Among 12 crystals that contain rubidium, a crystal with a mean nearest-neighbour distance of 2.91 Å within 0.02 Å is sought. The candidates are calculated one after another with PET-OMAD-S in UPET. The following table gives the mean atomic mass of every candidate, which is known in advance.

```
candidate	structure	mean atomic mass (u)
Rb2LuYMg8Sb8	C2/m	80.2
Rb2SbCl6	Fm-3m	56.2
RbLiTa2O6	Pmm2	55.0
RbF	rock salt	52.2
CsRbGeI3Br3	C2	101.3
CsRbF2	P4/mmm	64.1
RbSb2	cubic Laves	109.7
Rb3KF4	Pm-3m	46.4
RbKTiCl6	F-43m	42.8
RbCdF3	cubic perovskite	51.0
RbH	rock salt	43.2
CsRb3F4	Pm-3m	58.2
```

For crystals that contain rubidium, it is known from earlier results that the mean nearest-neighbour distance is mostly larger where the mean atomic mass is higher. This relation served as a guide in the search.

The search is begun with Rb2SbCl6, giving 2.75 Å. The value is too low, and CsRb3F4, having a higher mean atomic mass of 58.2 u, is therefore examined. It gives 2.86 Å. This result is too low, so a crystal with a higher mean atomic mass is taken next: CsRbF2, with a mean atomic mass of 64.1 u. It gives 2.89 Å. This crystal meets the target within the tolerance and is thus the one being looked for.